Tuning the mean nearest-neighbour distance of Ge3N4 (P31c) through the biaxial strain in the (0001) plane

This search looks for the biaxial strain in the (0001) plane that gives Ge3N4 (P31c) a mean nearest-neighbour distance of 1.825 Å, within 0.001 Å. Each run is a calculation with PBEsol in the unnamed plane-wave code. Runs were possible at a fixed set of values, namely -2.4, -1.6, -0.8 and 0 %.

The first run, at -2.4 %, gives 1.819 Å. The result is too low. Basic physics says that stretching a crystal usually moves its atoms apart. This makes -1.6 % the sensible next setting. It returns 1.825 Å. This meets the target closely enough, and the search ends.